# Selecting from crystals that contain niobium by elastic constant C33

Among 10 crystals that contain niobium, we look for one with an elastic constant C33 of 403 GPa within 20 GPa. SevenNet-0 calculations in SevenNet 0.13.0 handle one candidate after the other.

Each candidate already has a volume per atom from earlier calculations. The table collects these values.

```
candidate   structure  volume per atom (Å³)
Nb2Au3         I4/mmm                  17.9
Ta5NbN6           P-6                  11.6
TiNb2C3         P-3m1                  11.0
TaNbMoP3           R3                  15.5
NbMo2       CdI2 type                  16.7
Zr2Hf2NbN5        R3m                  11.8
Ta2NbC3        I4/mmm                  11.3
Nb2W2C3        I4/mmm                  12.3
TiNbCo6        P4/mmm                  11.9
Ta3Nb2N5        P-6m2                  11.0
```

The search draws on a trend from earlier results: crystals that contain niobium with a larger volume per atom mostly have a lower elastic constant C33.

For Zr2Hf2NbN5, the first candidate, the calculation yields 352 GPa. To raise the value, the next candidate is TiNb2C3, with a smaller volume per atom of 11.0 Å³. It gives 403 GPa. This crystal meets the target, and the search ends.